Here we search 8 crystals of space group Pmma for a shear modulus of 156 GPa, to within 5 GPa. Each candidate is calculated in turn with r2SCAN, using VASP 6.6.1.

For every candidate, earlier calculations provide the volume per atom, listed below.

```json
[
  {"candidate": "OsRe", "volume per atom (Å³)": 14.3},
  {"candidate": "PtW", "volume per atom (Å³)": 15.3},
  {"candidate": "GeSn", "volume per atom (Å³)": 28.9},
  {"candidate": "ScTi", "volume per atom (Å³)": 20.7},
  {"candidate": "MgCd", "volume per atom (Å³)": 20.8},
  {"candidate": "SiGe", "volume per atom (Å³)": 21.4},
  {"candidate": "NbPt", "volume per atom (Å³)": 16.2},
  {"candidate": "TaPt", "volume per atom (Å³)": 16.2}
]
```

In earlier results for crystals of space group Pmma, a lower shear modulus mostly came with a larger volume per atom, so the volume per atom serves as a guide. The search opens with ScTi, and the result is 36 GPa. Since the value falls short, we turn to OsRe, with a smaller volume per atom of 14.3 Å³. The result is 248 GPa. Too high, so the next pick has a larger volume per atom. That is NbPt, at 16.2 Å³, and it comes out at 112 GPa. A linear estimate from the last two results points to a volume per atom of about 15.6 Å³. The closest remaining candidate is PtW (15.3 Å³), which gives 159 GPa. That matches 156 GPa closely enough, so this crystal is the one.